This entry searches 9 sheets that contain antimony for an ionisation energy of 5.5 eV within 0.1 eV. Each candidate is calculated in turn with LDA in PySCF. All crystal structures are those relaxed with PBE+D3(BJ) before the present runs. Known band gap of the candidates, from earlier calculations:

| candidate | form | band gap (eV) |
|---|---|---|
| Sb2Te3 | 3 layers | 0.270 |
| BiSbSe3 | 3 layers | 0.221 |
| BiSbTe3 | 3 layers | 0.337 |
| BiSb3Te2Se4 | single layer | 0.802 |
| BiSbTeSe2 | turned 180°, Se over Te | 0.555 |
| BiSb3Te4Se2 | 2 layers | 0.408 |
| BiSb3Te6 | 2 layers | 0.420 |
| Bi3SbTe6 | 3 layers | 0.376 |
| BiSbTe2Se | parallel, Te over Se | 0.434 |

Within sheets that contain antimony, earlier data link a larger band gap with a higher ionisation energy in most cases. This guides the choice, and the rule is not applied beyond sheets that contain antimony.

Starting with Sb2Te3, the calculated ionisation energy is 4.9 eV.

The next candidate, BiSbTeSe2, has a larger band gap of 0.555 eV and gives 5.5 eV.

This crystal is the one sought, and the search ends after two runs.